### Screening crystals that contain copper for a chosen c-axis thermal expansion coefficient at 300 K

Goal: among 11 crystals that contain copper, find one whose c-axis thermal expansion coefficient at 300 K is 8.7 ×10⁻⁶/K within 0.7 ×10⁻⁶/K. Calculations use PBEsol in Quantum ESPRESSO, one crystal at a time.

The table lists the Debye temperature of each candidate from earlier calculations.

| candidate | structure | elastic Debye temperature (K) |
|---|---|---|
| Al3Cu | I4/mmm | 406.1 |
| AlCuO2 | P6_3/mmc | 623.2 |
| Al2Cu | I4/mcm | 430.9 |
| CuIr | WC type | 345.5 |
| BaCu2Se2 | I4/mmm | 234.8 |
| CuRu2 | CdI2 type | 460.5 |
| CuW | P4/nmm | 310.1 |
| CuBr | wurtzite | 180.3 |
| AlCu | WC type | 432.6 |
| CuI | wurtzite | 186.8 |
| CuScO2 | P6_3/mmc | 457.6 |

Earlier results for crystals that contain copper show that a higher Debye temperature mostly goes with a smaller c-axis thermal expansion coefficient at 300 K. This guides the choice.

The search begins with CuIr. The result is 12.8 ×10⁻⁶/K. Too high. Next is Al2Cu, whose Debye temperature is higher, at 430.9 K. The result is 19.7 ×10⁻⁶/K. Against the rule of thumb, Al2Cu moves away from the target. The Debye temperature is not all that matters. Since the result is too high, the next candidate has a higher Debye temperature: AlCuO2, at 623.2 K, giving 1.2 ×10⁻⁶/K. Below target. CuRu2 has a lower Debye temperature, 460.5 K, and gives 8.6 ×10⁻⁶/K. The result meets the target of 8.7 ×10⁻⁶/K, so this is our crystal.